**How the pressure sets the maximum zone-centre phonon frequency without LO shift of GeC (wurtzite)**

Using VASP with PBEsol, we search for the pressure at which the maximum zone-centre phonon frequency without LO shift of GeC (wurtzite) comes to 776.03 cm⁻¹ within 1.00 cm⁻¹. Runs are only possible at the following settings: 0, 1.5, 3 and 4.5 GPa.

The search begins at 3 GPa, with a result of 768.99 cm⁻¹. The value is below the target. One run alone cannot tell us the direction, so we try 1.5 GPa next and obtain 761.51 cm⁻¹. A linear estimate through the two most recent results points to about 4.4 GPa. At 4.5 GPa, the nearest setting available, we get 776.20 cm⁻¹. That is within the tolerance, so the search stops here.